# The uniaxial stress of Y2SeO2 (P-3m1) as a function of strain along [0001] under uniaxial stress

At what strain along [0001] under uniaxial stress does Y2SeO2 (P-3m1) attain a uniaxial stress of 2.82 GPa, to within 0.30 GPa? Calculations with SevenNet-l3i5 in SevenNet 0.13.0 are used to answer this. Calculations are available only at the following settings: -2, -1, +1 and +2 %.

The initial setting is −1 %. This gives −1.37 GPa. So far the value is too low. It is known that more stretching needs more tensile stress. The search therefore moves to +1 %, and the result is 1.37 GPa. A linear estimate from the two latest runs gives approximately +2.1 %. The nearest available setting is +2 %, where the result is 2.71 GPa. This value satisfies the tolerance, and the search therefore ends.

The following table summarises all runs in the sequence in which they were performed.

```
strain (%)  uniaxial stress (GPa)
−1                          −1.37
1                            1.37
2                            2.71
```